Which of 12 crystals of space group Pmmm has a Fermi velocity of 3.72 ×10⁵ m/s, within 0.10 ×10⁵ m/s? The Fermi velocity is calculated for one candidate at a time with WC in SIESTA 5.4.2. Earlier calculations give the mean nearest-neighbour distance of each candidate. They are listed below.

```
candidate	mean nearest-neighbour distance (Å)
Ta2CuAu	2.75
Ta2AgAu	2.85
Ta2AuPd	2.78
Ni3Pt	2.47
FeCoNiPd	2.53
FeNi3	2.46
NiCuRu2	2.54
Ti2CdPb	2.93
MnFeCoNi	2.45
LiTa2Au	2.70
Zn2PdPt	2.64
FePd3	2.67
```

Earlier results for crystals of space group Pmmm show that a larger mean nearest-neighbour distance mostly goes with a higher Fermi velocity. This guides the choice of candidates.

The first candidate is Ni3Pt. Its Fermi velocity comes out at 2.33 ×10⁵ m/s.

The value falls short. Moving to a larger mean nearest-neighbour distance, the next candidate is NiCuRu2 (2.54 Å). It gives 3.36 ×10⁵ m/s.

This is too low. A crystal with a larger mean nearest-neighbour distance is next: Zn2PdPt, with 2.64 Å. It gives 11.41 ×10⁵ m/s.

Search closed without a match after three runs. The results so far and the search rule put the wanted mean nearest-neighbour distance between 2.54 Å and 2.64 Å. No untried candidate has a mean nearest-neighbour distance in that interval. The closest result was that of NiCuRu2, at 3.36 ×10⁵ m/s.